To find the biaxial strain in the (001) plane at which the maximum atomic spin moment of Mn3Co3Sn2 (Amm2) comes to 2.21 μB (within 0.01 μB), I did a series of PBE calculations with the unnamed plane-wave code. The setup allows runs at -3, -2, -1 and 0 %, but not at any other setting.

First I tried −2 % and got 2.29 μB.

Since the value was too high and a single run gives no direction, I tried −1 % next and got 2.40 μB.

A straight line through the last two runs reaches the target at about −2.7 %. The nearest setting available is −3 %, which gave 2.21 μB.

This lands close enough to the target of 2.21 μB, and the search ended after three runs.